Matching a target band gap within crystals with the wurtzite structure

The question is which of 14 crystals with the wurtzite structure has a band gap of 1.84 eV, within 0.20 eV. The band gap is calculated with vdW-DF-C09 in SIESTA, one candidate at a time. The table below lists the volume per atom for each candidate, taken from earlier calculations.

```
candidate,volume per atom (Å³)
SiC,10.583
SiGe,21.802
CuO,11.099
BiSe,30.952
BN,5.973
InAs,28.859
InP,26.041
AlP,20.879
GaN,11.597
AlN,10.604
InSb,35.323
InN,15.990
AlSb,29.665
GeS,24.923
```

Earlier results for crystals with the wurtzite structure show that those with a larger volume per atom mostly have a smaller band gap, and this guides the choice of candidates. The search opens with InSb, for which the result is 0.00 eV. To bring the result up, a crystal with a smaller volume per atom is needed, and GeS, with a volume per atom of 24.923 Å³, gives 0.69 eV. The last two results, taken on a straight line, point to a volume per atom of about 7.590 Å³, so BN is chosen, whose volume per atom of 5.973 Å³ is closest among those left. It gives 5.20 eV. By a linear estimate from the last two results, the target corresponds to a volume per atom near 20.091 Å³. The closest remaining candidate is AlP (20.879 Å³), which yields 1.89 eV. This result lies within the tolerance, and the crystal is the one sought.